# Reaching a target mean nearest-neighbour distance in Na4HgP2 (R-3m) through the thickness of a film with (11-20) faces

To find the thickness of a film with (11-20) faces at which Na4HgP2 (R-3m) has a mean nearest-neighbour distance of 2.630 Å (within 0.001 Å), I ran PBEsol calculations in VASP. We can run the calculations at 5, 7.5, 9.9 and 12.4 Å and at no other setting.

I started at 7.5 Å, which gives 2.623 Å. The value is below the target. With a single point the direction is unknown, so I tried 5 Å next, which gives 2.613 Å. The last change went in the wrong direction, so the next run is at 9.9 Å on the other side. That gives 2.631 Å. That result is within the tolerance of the target, which ends the search.

Below is each run in turn, in the same order as in the text above.

| thickness (Å) | mean nearest-neighbour distance (Å) |
|---|---|
| 7.5 | 2.623 |
| 5 | 2.613 |
| 9.9 | 2.631 |